My goal was to find, among 11 crystals that contain titanium, one whose formation energy comes to -1.169 eV/atom within 0.060 eV/atom. I ran r2SCAN calculations in VASP 6.6.1 for one candidate at a time. Earlier calculations give the mean nearest-neighbour distance for each candidate, as follows:

| candidate | structure | mean nearest-neighbour distance (Å) |
|---|---|---|
| TiCdN2 | I-42d | 2.014 |
| TiVMoN3 | Imm2 | 2.066 |
| TiRe3Te4S4 | R3m | 2.473 |
| TiTaNbSi6 | P2 | 2.560 |
| TiVO4 | I4_1md | 1.858 |
| ZrTiTa2Si4 | Pm | 2.512 |
| TiCd2SnO6 | R3 | 2.028 |
| TiSe2 | rutile | 2.494 |
| TiGa5Cu2 | I4/mmm | 2.618 |
| Ti3W2Si3 | P6_3/mcm | 2.546 |
| TiSnPb2O6 | I4/m | 2.115 |

For crystals that contain titanium, previous results suggest that a larger mean nearest-neighbour distance tends to mean a higher formation energy, and I picked candidates accordingly.

1. I started with TiRe3Te4S4, whose formation energy came out at -0.585 eV/atom.
2. That was too high. I tried TiVMoN3 next, with a mean nearest-neighbour distance of 2.066 Å, which is smaller, and found -1.129 eV/atom.

So this one fits, and I did not need to look further.